Among 11 crystals of four elements, we look for one with a transverse speed of sound of 1.550 km/s, to within 0.070 km/s. Each candidate is calculated in turn, with PBEsol in the unnamed code.

For reference, these are the volumes per atom of the candidates from earlier calculations.

\begin{tabular}{lrr}
\hline
candidate & structure & volume per atom (Å³) \\
\hline
CdHgSeS & Pmm2 & 26.71 \\
NbAlRhRu & P4mm & 14.34 \\
CdPtTeSe & P4/mmm & 21.55 \\
BaYSe2F & P4/mmm & 26.36 \\
LuV4AgO12 & P-1 & 14.63 \\
Mg2GaIn3O8 & R-3m & 12.22 \\
ZnGa2SiAs4 & I-42m & 21.97 \\
TiTaVC3 & I4mm & 9.94 \\
Al4SbAs2P & R3m & 23.68 \\
Cu2B2SeS3 & C2 & 14.40 \\
TiNbRhMo & F-43m & 15.32 \\
\hline
\end{tabular}

We can use a trend from earlier results. For crystals of four elements, the transverse speed of sound is mostly lower where the volume per atom is larger. Our first calculation, for LuV4AgO12, gives 2.310 km/s. The value is too high. Going to a larger volume per atom, the next candidate is CdPtTeSe at 21.55 Å³, giving 1.827 km/s. A straight line through the last two results puts the target at a volume per atom of about 25.52 Å³. Of those left, BaYSe2F comes nearest (26.36 Å³), and it gives 2.546 km/s. This goes against the rule of thumb: BaYSe2F takes us further from the target. The volume per atom is only part of the story, so we keep looking. Since the result is above the target, we pick CdHgSeS, with a larger volume per atom of 26.71 Å³. Result: 1.518 km/s. That matches 1.550 km/s within the tolerance, so this crystal is our answer.